Goal: find the strain along [0001] under uniaxial stress at which the mean nearest-neighbour distance of AlBAsN (R3m) is 1.780 Å, give or take 0.001 Å. The calculations are done with SCAN in VASP. Only a fixed set of settings is available for runs, namely -3, -2, -1 and 0 %.

Starting at -2 %, we get 1.784 Å. We know that stretching a crystal usually moves its atoms apart. With the current value too high, that points toward -3 %, which comes out at 1.780 Å. This falls inside the tolerance, so the search is finished.